# Strain along [110] under uniaxial stress and the volume per atom of SrTiO3 (cubic perovskite)

Target: a volume per atom of 12.06 Å³ ± 0.01 Å³ for SrTiO3 (cubic perovskite), by adjusting the strain along [110] under uniaxial stress. Calculations: rSCAN, VASP. Runs are restricted to -1, 0, +1 and +2 %, and no other settings can be requested.

The search begins at 0 %, with a result of 11.93 Å³. The current result is too low, and stretching a crystal usually gives it more volume. The search therefore moves to +2 % and obtains 12.06 Å³. The result lies within the tolerance, and the search ends after two runs.